Setting the pressure to reach a target minimum direct gap in ZnS (zinc blende)

At which pressure does the minimum direct gap of ZnS (zinc blende) come to 2.885 eV, within 0.030 eV? We answered this with PBEsol+D3 calculations in SIESTA 5.4.2. Only 0, 3, 6, 9 and 12 GPa are available as settings for the runs.

The first run, at 0 GPa, gives 2.432 eV. The result of the first run was too low. That run used a setting at the end of the range, so only one side was left to search. With 3 GPa, the value was 2.611 eV.

A straight line through the last two runs points to about 7.6 GPa. The run at 9 GPa, the nearest setting, gives 2.949 eV. Between 3 GPa and 9 GPa the result crosses the target, so the next setting is 6 GPa. It gives 2.788 eV. The target of 2.885 eV lies between the results for 6 GPa and 9 GPa. These settings are neighbours. Neither result is within the tolerance, so the search ends without a match. The closest result, 2.949 eV, came from 9 GPa. Interpolating linearly between the two gives about 7.8 GPa.